Among 9 aluminium vacancies, the aim is to find one whose defect formation energy is 9.584 eV, within 0.300 eV. Each candidate is calculated in turn with PBEsol using VASP.

The following values of outward shift of the neighbours come from earlier calculations on the candidates.

\begin{tabular}{lrrr}
\hline
candidate & crystal structure & defect & mean outward shift of neighbours (Å) \\
\hline
Al3Cu2Ag & P2/m & Al vacancy (next to 4 Ag, 6 Al and 2 Cu), cell of 35 atoms & -0.033 \\
AlCuO2 & P6\_3/mmc & Al vacancy, cell of 31 atoms & 0.134 \\
TiNbAl6 & C2/m & Al vacancy (next to 8 Al, 3 Nb and 1 Ti), cell of 23 atoms & -0.046 \\
Al3GaO6 & R3 & Al vacancy (site 1 of 3), cell of 39 atoms & 0.166 \\
Al2Ga3InN6 & Cm & Al vacancy (site 2 of 2), cell of 35 atoms & 0.244 \\
AlRu & R-3m & Al vacancy, −1.5\% biaxial strain in the (111) plane, cell of 31 atoms & -0.083 \\
BaAl9Fe2 & P6/mmm & Al vacancy (10-fold site), cell of 23 atoms & 0.004 \\
GaAl3N4 & Pm-3m & Al vacancy, cell of 31 atoms & 0.116 \\
Al5GaP6 & P3m1 & Al vacancy (site 3 of 5), cell of 35 atoms & -0.169 \\
\hline
\end{tabular}

Earlier results for aluminium vacancies show that those with a larger outward shift of the neighbours mostly have a higher defect formation energy. This guides the choice of the next candidate.

First, the Al vacancy in Al3Cu2Ag is calculated. Its defect formation energy is 0.607 eV. The value falls short of the target. Next is the Al vacancy in Al2Ga3InN6, which has a larger outward shift of the neighbours (0.244 Å), and it gives 9.320 eV. The Al vacancy in Al2Ga3InN6 meets the target with 9.320 eV. The search took two runs.